The goal is a mean nearest-neighbour distance of 1.9655 Å for ZrSiC2 (R3m), within 0.0010 Å. We vary the pressure and calculate with MACE-MPA-0+D3(BJ) in MACE. Calculations are available only at 0, 2.5, 5 and 7.5 GPa.

Run one uses 0 GPa and gives 1.9760 Å. The value so far is too high. Since pressure usually brings the atoms closer together, the next run uses 2.5 GPa. It gives 1.9656 Å. The tolerance is met, and the search ends here.